## Determination of the pressure that yields a target Debye temperature in FeSi (P2_13)

We determine the pressure at which the Debye temperature of FeSi (P2_13) reaches 786.9 K to within 3.0 K, using PBEsol calculations performed with VASP. The set of settings at which runs were possible comprises 0, 4, 8, 12 and 16 GPa and no others.

An initial calculation at 12 GPa yields 772.3 K.

This value is too low, and since a single run does not indicate the direction of change, a second run is made at 16 GPa. It gives 786.5 K.

The value thus meets the target of 786.9 K within the stated tolerance, and the search ends here after two runs.